This search asks which of 8 crystals that contain carbon reaches a volume per atom of 14.003 Å³, within 0.100 Å³. We use LDA+U in SIESTA and calculate one candidate at a time.

To guide the search, we can use the mean atomic mass of each candidate, which is already known and given in the table.

```
candidate  structure  mean atomic mass (u)
CaCdC2O6         R-3                  27.3
Ti2CO2         I-4m2                  27.9
CaMnC2O6         R-3                  21.5
CaMgC2O6         R-3                  18.4
CaPbC2O6         R-3                  36.7
CaZnC2O6         R-3                  22.5
Si2CO2         I-4m2                  20.0
Sn2CO2         I-4m2                  56.3
```

Earlier results for crystals that contain carbon show that those with a higher mean atomic mass mostly have a larger volume per atom. We used this to guide our choice of candidates. First we calculate CaPbC2O6, which gives 12.767 Å³. Since we are below the target, we look for a higher mean atomic mass. For Sn2CO2 it is 56.3 u, and the result is 14.066 Å³. This crystal is therefore the one we set out to find, with 14.003 Å³ as the target, and no further candidates needed checking.